## Finding the share of Bi replaced by Sb that gives NiBi (NiAs type) a target lattice parameter c

Search for NiBi (NiAs type): at what share of Bi replaced by Sb is the lattice parameter c equal to 5.256 Å, within 0.002 Å? Each run is a SevenNet-l3i5 calculation in SevenNet. Runs are available only at 0, 16.7, 50, 83.3 and 100 %.

Run 1 at 83.3 % gives 5.156 Å. The value is below the target. With one run the direction is not known, so the second run is at 100 %. Result: 5.128 Å.

The last two runs, joined by a straight line, point to about 24 %. The closest available setting is 16.7 %, which gives 5.257 Å. This meets the target of 5.256 Å. No further runs.